# A screen of films with (100) faces for a given ionisation energy

Which of 12 films with (100) faces has an ionisation energy of 7.2 eV, within 0.1 eV? We calculate the ionisation energy for one candidate at a time, with PBEsol in the unnamed code.

The table shows the band gap for each candidate. These values come from earlier calculations.

| candidate | crystal structure | film | band gap (eV) |
|---|---|---|---|
| Ba2SnPbO6(100) | I4/m | 8.9 Å | 0.49 |
| CaSO4(100) | Cmcm | 7.0 Å | 5.75 |
| BiVO4(100) | I4_1/amd | 7.3 Å | 3.04 |
| MgGeN2(100) | Pna2_1 | 13.8 Å | 1.44 |
| In5Bi2P3(100) | I-4m2 | 4.4 Å | 0.64 |
| ZrO2(100) | P2_1/c | 10.1 Å | 3.48 |
| SrBiIO2(100) | Cmcm | 5.9 Å | 2.63 |
| InAgSe2(100) | P4/nmm | 7.9 Å | 0.16 |
| Zn2GeSnAs4(100) | I-4 | 11.5 Å | 0.46 |
| Mg2ZnSe2S(100) | Cmc2_1 | 12.3 Å | 2.58 |
| ZnGeO3(100) | Pnma | 5.1 Å | 1.43 |
| Sr5TeSe4(100) | I4/m | 5.0 Å | 2.46 |

Among films with (100) faces, a larger band gap mostly goes with a higher ionisation energy. Earlier results show this. It guides our choice.

1. We begin with In5Bi2P3(100) and obtain 4.4 eV.
2. The result is too low. A crystal with a larger band gap should help. We choose ZrO2(100), at 3.48 eV, and get 7.3 eV.

With this crystal the search is complete.